# Searching crystals that contain hydrogen for a wanted band gap

This search covers 10 crystals that contain hydrogen. The goal is a band gap of 0.62 eV, within 0.10 eV. Candidates are calculated one at a time with PBE+D3(BJ) in GPAW. Previous calculations provide the formation energy for all candidates. They are listed in the following table.

| candidate | formation energy (eV/atom) |
|---|---|
| AgAsH4O4 (P2/m) | -0.6927 |
| Na2PH2Cl (Pm) | -0.6524 |
| AlHO2 (Cmc2_1) | -2.3180 |
| CaAg2H2Cl2 (P4/mmm) | -0.3717 |
| NbSbH8 (C2/m) | 0.5283 |
| CaInH2N (P-6m2) | 0.1035 |
| Li4HN (I4_1/a) | -0.4768 |
| K2CaH2I2 (P4/mmm) | -1.1129 |
| ScHS2 (Cmc2_1) | -1.3502 |
| AlCuH4 (Cmmm) | 0.1242 |

The choice is guided by earlier results for crystals that contain hydrogen. In those, the formation energy and the band gap mostly move in opposite directions. A higher formation energy therefore points to a smaller band gap.

We begin with Li4HN, which gives 1.88 eV. This is too high. So we pick a crystal with a higher formation energy: CaInH2N, with 0.1035 eV/atom. It gives 0.55 eV. This crystal meets the tolerance. The search ends after two runs.